# Finding the strain along [001] under uniaxial stress that gives AgPtMo2 (Pmm2) a chosen uniaxial stress

At which strain along [001] under uniaxial stress does the uniaxial stress of AgPtMo2 (Pmm2) reach -5.956 GPa, within 0.600 GPa? Calculations with PBE in VASP answer this. Calculations are available only at the following settings: -2, -1, +1 and +2 %.

Our starting point is +2 %, which gives 5.052 GPa. The value so far is too high. Since more stretching needs more tensile stress, the next setting should lie on the side this indicates, so we try +1 %. It gives 2.654 GPa. A linear estimate from the last two runs puts the target at about -2.6 %. The nearest setting we can use is -2 %, and it gives -6.118 GPa. With this, the target of -5.956 GPa is met within the tolerance, and the search is complete.